Search among 12 crystals that contain antimony for an effective hole mass of 0.40 mₑ, within 0.09 mₑ. Each candidate is calculated separately with r2SCAN, using VASP. The crystal structures had been relaxed with PBE beforehand.

The following table lists the band gap of each candidate, known from earlier calculations.

| candidate | structure | band gap (eV) |
|---|---|---|
| Al2Ga2Sb3As | Pm | 0.43 |
| Al3Ga2SbAs4 | R3m | 0.33 |
| AgSbS2 | C2/c | 1.58 |
| InTl2SbS4 | P-42m | 1.22 |
| VBi2SbO8 | P-1 | 1.37 |
| Al2GaIn2Sb5 | Cm | 0.54 |
| Na2TaSbO6 | R-3 | 3.23 |
| CsKAgSbCl6 | F-43m | 1.66 |
| Al2In3Sb3P2 | Imm2 | 0.47 |
| Al12SbAs8P3 | Cm | 1.68 |
| TaAg2SbO6 | R-3 | 2.05 |
| Al4SbAs2P | Pm | 1.06 |

In earlier results for crystals that contain antimony, the band gap and the effective hole mass mostly rise together: a larger band gap, a larger effective hole mass. This trend guides the search among the candidates.

The first candidate is Na2TaSbO6. Its effective hole mass comes out at 2.60 mₑ.

The value is above the target. The next candidate, InTl2SbS4, has a smaller band gap of 1.22 eV and yields 0.65 mₑ.

A straight line through the last two results puts the target at a band gap of about 0.96 eV. Of the remaining candidates, Al4SbAs2P comes nearest (1.06 eV). It gives 0.37 mₑ.

This crystal meets the target 0.40 mₑ within the tolerance, so it is the one sought. The search ends after three runs.